**Matching a wanted density within a set of crystals that contain germanium**

We search among 12 crystals that contain germanium for one with a density of 6.6 g/cm³. A difference of 0.2 g/cm³ is allowed. Each candidate is calculated in turn with revPBE in SIESTA 5.4.2. For each candidate we already know the mean atomic mass:

```json
[
  {"candidate": "Co3PdSi3Ge", "structure": "Pm", "mean atomic mass (u)": 55.0},
  {"candidate": "LaCo2Ge2", "structure": "I4/mmm", "mean atomic mass (u)": 80.4},
  {"candidate": "ZrTaGe2", "structure": "R-3m", "mean atomic mass (u)": 104.4},
  {"candidate": "ZnGeN2", "structure": "P3m1", "mean atomic mass (u)": 41.5},
  {"candidate": "HfTiSi2Ge2", "structure": "P2", "mean atomic mass (u)": 71.3},
  {"candidate": "Ca3GeO", "structure": "Pm-3m", "mean atomic mass (u)": 41.8},
  {"candidate": "GeO2", "structure": "C222_1", "mean atomic mass (u)": 34.9},
  {"candidate": "Co3NiSi3Ge", "structure": "Pm", "mean atomic mass (u)": 49.0},
  {"candidate": "Ni2PtRuSi2Ge2", "structure": "P1", "mean atomic mass (u)": 76.9},
  {"candidate": "Co4Si3Ge", "structure": "Pm", "mean atomic mass (u)": 49.1},
  {"candidate": "ZrHfGe2O8", "structure": "I-4", "mean atomic mass (u)": 45.2},
  {"candidate": "Co3PtSi3Ge", "structure": "Pm", "mean atomic mass (u)": 66.1}
]
```

The mean atomic mass helps us here. In earlier results for crystals that contain germanium, crystals with a higher mean atomic mass mostly also had a higher density.

The search begins with ZrTaGe2, which gives 8.8 g/cm³.

Too high. We need a lower mean atomic mass, so we take Ni2PtRuSi2Ge2 (76.9 u). It gives 8.7 g/cm³.

This is too high. So we pick a crystal with a lower mean atomic mass: Co3PdSi3Ge, with 55.0 u. It gives 6.9 g/cm³.

A linear estimate through the two most recent results gives a mean atomic mass of about 51.3 u. Of the candidates still available, Co4Si3Ge lies nearest at 49.1 u, and its result is 6.6 g/cm³.

This is the crystal we want. It took four runs to find it.